Which of 10 crystals of space group Cm that contain silicon has a formation energy of -0.441 eV/atom, within 0.100 eV/atom? We calculated the formation energy with SevenNet-l3i5 in SevenNet 0.13.0, one candidate at a time. For each candidate, the table gives the known mean atomic mass.

| candidate | mean atomic mass (u) |
|---|---|
| Sc2HfSiO7 | 37 |
| Co4SiGe3 | 60 |
| ZrW3Si5 | 87 |
| Sc2SiSnO7 | 32 |
| SiSnC2 | 43 |
| Si5Ge3 | 45 |
| Sc2ZrSiO7 | 29 |
| ZrV3Si8 | 39 |
| MgZnSi2GeO8 | 27 |
| Sc2TiSiO7 | 25 |

For crystals of space group Cm that contain silicon, earlier results show that the formation energy is mostly higher where the mean atomic mass is higher. The search made use of this.

1. MgZnSi2GeO8 was calculated first. It gives -2.203 eV/atom.
2. To raise the result, we chose Si5Ge3, whose mean atomic mass is higher (45 u). This gives 0.004 eV/atom.
3. The value is too high. The next candidate, ZrV3Si8, has a lower mean atomic mass of 39 u and gives -0.405 eV/atom.

This is the crystal that was sought.